## Matching a desired effective electron mass within a set of crystals that contain hafnium

The question here is which of 8 crystals that contain hafnium has an effective electron mass of 0.95 mₑ, within 0.02 mₑ. The effective electron mass is calculated one candidate at a time with mBJ in VASP 6.6.1. The crystal structures used here had been relaxed beforehand with LDA.

Earlier calculations provide the band gap for every candidate, as summarised below.

```
candidate,band gap (eV)
SrCaHf2O6 (I-42m),5.9
BaSrHf2O6 (Amm2),5.2
Hf5SiN8 (I-4),2.6
Hf2SiGeO8 (C2/m),3.6
HfHg2Se4 (I-4),1.6
HfGe3Sn4N8 (Pm),1.2
Hf3GeSn4N8 (Pm),1.7
Li2HfMoO6 (R-3),3.0
```

For crystals that contain hafnium, previous results indicate that the effective electron mass is mostly larger where the band gap is larger. This trend is used to choose candidates.

1. A first calculation, for Hf3GeSn4N8, yields 0.51 mₑ.
2. This is too low, so a crystal with a larger band gap is next: BaSrHf2O6, whose band gap is 5.2 eV. It gives 0.54 mₑ.
3. To bring the value up, we go to a larger band gap. The candidate SrCaHf2O6, at 5.9 eV, gives 0.95 mₑ.

This is the crystal that was looked for, so the search ends here.